At what biaxial strain in the (001) plane does MnFe3Ni4 (P2/m) reach a net spin moment per atom of 1.481 μB, to within 0.006 μB? To find out, we run PBEsol calculations in VASP at several settings. You can choose from -1.5, -0.75, 0, +0.75 and +1.5 %. Other settings cannot be run.

At -0.75 %, the first calculation comes out at 1.442 μB.

That is too low, and one run does not tell us which way to go, so we try +0.75 % next. It gives 1.510 μB.

The last two results, joined by a straight line, point to about +0.11 %. Running at the nearest available setting, 0 %, gives 1.480 μB.

This meets the target within the tolerance. The search took three runs in total.